## Search among crystals of four elements for a specified formation energy

Which of 16 crystals of four elements has a formation energy of -2.774 eV/atom, within 0.090 eV/atom? To answer this, candidates are calculated one after another using PBE in VASP.

The mean nearest-neighbour distance of each candidate is known from earlier calculations and is listed below.

```
candidate,structure,mean nearest-neighbour distance (Å)
LaMnBiAs,I4/mmm,2.87
Ca3Ti2SnO9,Amm2,1.99
Cd4Hg3Te6Se,R3m,2.83
Ni5Ir3Si6Ge2,Pm,2.35
In2CuAsS2,I-4m2,2.47
SiGeTeS3,P1,2.23
ScGaGeTe4,I-4m2,2.92
Ge6TeSe3S2,Cm,2.57
Zr3Hf2Ti3Si8,Pmm2,2.66
ZrHfSiC,P4/mmm,2.52
ZrTi2Pb3O9,Pmm2,2.02
LiYNCl,R3m,2.42
LuTiNbAl,Pmm2,2.91
CrMoTeO9,Amm2,1.78
Ti2CrMo5N8,P3m1,2.13
BaSrMg4P4,P-3m1,2.75
```

Earlier results for crystals of four elements show that those with a larger mean nearest-neighbour distance mostly have a higher formation energy, and this guides the choice of candidates. The first candidate is LaMnBiAs, whose formation energy comes out at -0.636 eV/atom. Since the result is above the target, Ca3Ti2SnO9 is chosen next for its smaller mean nearest-neighbour distance of 1.99 Å. Its result is -2.798 eV/atom. That matches the target of -2.774 eV/atom to within tolerance, so this crystal is the one sought, found after two runs.